This section determines the share of B replaced by Al that gives BN (zinc blende) a Debye temperature of 1152.27 K, within 30.00 K, from PET-OMAD-S calculations in UPET 0.3.1. The available settings are limited to 0, 25, 50, 75 and 100 %.

We start at 25 % and obtain 1401.52 K.

The value exceeds the target. To find the direction, we run a second calculation at 75 %, which gives 1086.12 K.

The runs at 25 % and 75 % fall on either side of the target. We choose 50 %, between them, and find 1149.72 K.

This lies within the tolerance of the target, and the search ends here.

The table that follows gives each run described above, in chronological order.

| share replaced (%) | elastic Debye temperature (K) |
|---|---|
| 25 | 1401.52 |
| 75 | 1086.12 |
| 50 | 1149.72 |